### Biaxial strain in the (001) plane needed for a chosen density in LaSF (P4/nmm)

The aim here is to find the biaxial strain in the (001) plane at which LaSF (P4/nmm) has a density of 5.547 g/cm³, to within 0.010 g/cm³. The runs were done with PBEsol in Quantum ESPRESSO. Calculations are available only at the following settings: -1.5, 0, +1.5 and +3 %.

The search begins at +1.5 %, which gives 5.619 g/cm³. The value so far is too high. Since stretching a crystal usually lowers its density, the next setting to try is +3 %, which gives 5.546 g/cm³. That meets the target within the tolerance, which ends the search after two runs. An interpolation between the runs puts the point where the value equals 5.547 g/cm³ at about +2.98 %.